Problem: which of 12 crystals of two elements has a band gap of 1.68 eV, within 0.20 eV? I calculate the band gap with DD-r2SCANH in VASP 6.6.1, one candidate at a time. I did not relax the structures again, as this had been done beforehand with r2SCAN+rVV10. Known in advance is the mean atomic mass of each candidate, as follows.

| candidate | mean atomic mass (u) |
|---|---|
| BN (NiAs type) | 12.4 |
| BN (P-6m2) | 12.4 |
| BN (zinc blende) | 12.4 |
| GaN (P-6m2) | 41.9 |
| WS2 (R3m) | 82.7 |
| WTe2 (R3m) | 146.3 |
| SnO (Pmn2_1) | 67.4 |
| BeC2 (rutile) | 11.0 |
| MgC2 (rutile) | 16.1 |
| BN (R3m) | 12.4 |
| Se2C (Pa-3) | 56.7 |
| CO2 (Cmce) | 14.7 |

I choose using a trend from earlier results for crystals of two elements: where the mean atomic mass is higher, the band gap is mostly smaller.

I begin with WTe2 and get a band gap of 1.36 eV. Since that falls short, I pick WS2, with the lower mean atomic mass of 82.7 u. Its result is 1.61 eV. That matches the target of 1.68 eV within the tolerance, so I stop here.